Calculations with PET-MAD-S 1.6 in UPET 0.3.1 were made one candidate at a time to find which of 9 crystals of space group P2/c had a shear modulus of 6 GPa, with a tolerance of 1 GPa. Values of the volume per atom, known for each candidate from earlier work, are given in the table below.

```
candidate  volume per atom (Å³)
AlAgMo2O8                 11.39
CsSbSe2                   39.97
AuPdSn8                   24.90
Mg3SbAs                   23.62
AlAgTe2O8                 11.66
LaSiGe                    22.50
KSbSe2                    33.18
PdSn2Pb2                  26.20
CaCuAuSn2                 22.84
```

In choosing among the candidates, use was made of earlier results for crystals of space group P2/c: those with a larger volume per atom had mostly shown a lower shear modulus.

The search began with LaSiGe, which gave 20 GPa. This was too high, so a crystal with a larger volume per atom was taken next: KSbSe2, whose volume per atom was 33.18 Å³. It gave 6 GPa. This result met the target of 6 GPa within the tolerance, so the crystal sought had been identified after two runs.